This section searches 10 crystals that contain rhodium for one with a transverse speed of sound of 2.626 km/s, within 0.060 km/s, calculating one candidate at a time with MACE-MPA-0 in MACE. The table below lists the volume per atom of each candidate, taken from earlier calculations.

```
candidate           volume per atom (Å³)
Al2CoRh (Imm2)                      12.6
Eu2Rh4Si3As (Amm2)                  17.8
Zr2AuRhSn2 (R3m)                    22.3
ThRh (Cmcm)                         23.4
Rh8Mo (I4/mmm)                      14.4
Al3NiRhIr (P3m1)                    13.3
TaRh3 (Cu3Au type)                  14.9
Al4CuRh (C2/m)                      14.2
NbRh3 (Cu3Au type)                  15.0
Co3RhSi4 (R3)                       11.4
```

Since earlier results for crystals that contain rhodium show a lower transverse speed of sound mostly where the volume per atom is larger, the candidates are chosen with this in mind.

1. A first calculation, for TaRh3, yields a transverse speed of sound of 3.323 km/s.
2. Too high. Moving to a larger volume per atom, the next choice is NbRh3 (15.0 Å³), which yields 3.503 km/s.
3. With NbRh3, the result moved away from the target, so factors other than the volume per atom play a part. The search goes on. With the value above the target, Eu2Rh4Si3As is tried next for its larger volume per atom of 17.8 Å³. The result is 2.623 km/s.

This is the crystal that was looked for, and the search ends here.